Locating a crystal with a given electronic permittivity among crystals of space group P3m1 that contain nitrogen

Here, 12 crystals of space group P3m1 that contain nitrogen are candidates. One of them should have an electronic permittivity of 6.2, within 0.1. The candidates are calculated one by one with PBEsol, using the unnamed plane-wave code. Values of minimum direct gap from earlier calculations are available for all candidates. They are shown here.

| candidate | minimum direct gap (eV) |
|---|---|
| Al3InN4 | 1.399 |
| ScAlBN3 | 2.685 |
| YAlBN3 | 2.113 |
| Al2GaB3N6 | 3.580 |
| ScGaN2 | 2.273 |
| Al2BN3 | 4.454 |
| ZrZnN2 | 2.642 |
| ScGa5N6 | 2.021 |
| ScAl2Ga3N6 | 2.606 |
| YAlInN3 | 1.909 |
| ScBN2 | 2.067 |
| AlB2N3 | 4.711 |

For crystals of space group P3m1 that contain nitrogen, earlier results indicate that a larger minimum direct gap mostly goes with a lower electronic permittivity. The candidates are chosen with this in mind.

1. The first candidate is YAlBN3. Its electronic permittivity comes out as 6.9.
2. This is too high. So a crystal with a larger minimum direct gap is taken next: ZrZnN2, with 2.642 eV. It gives 8.9.
3. The rule of thumb fails for ZrZnN2. Its result lies further from the target. The minimum direct gap alone is not enough. The search proceeds. Since the value exceeds the target, we pick AlB2N3, with a larger minimum direct gap of 4.711 eV. Its result is 4.9.
4. The value is too low. The next candidate, Al2GaB3N6, has a smaller minimum direct gap (3.580 eV). For it, 5.1 is obtained.
5. The result is too low. A smaller minimum direct gap is therefore sought. ScAlBN3 is chosen (2.685 eV), and it gives 6.2.

This crystal meets the requirement. The search is finished after five runs.